**Finding the strain along [001] under uniaxial stress that gives W (bcc) the wanted Drude plasma energy**

Goal: the strain along [001] under uniaxial stress that brings the Drude plasma energy of W (bcc) to 7.36 eV, within 0.01 eV. Each run is a calculation with rVV10 in VASP. The calculations can be set up at -3, -2, -1 and 0 %, and at no other settings.

The first run, at 0 %, gives 7.24 eV. The starting point was the extreme setting, and the value it produced was too low. Because no setting lies further out, the remaining candidates are all on one side. Running −2 % gives 7.31 eV. Linearly, the last two runs point to about −3.4 %. The run at −3 %, as close as the settings allow, gives 7.36 eV. With this result inside the tolerance, the search is complete after three runs.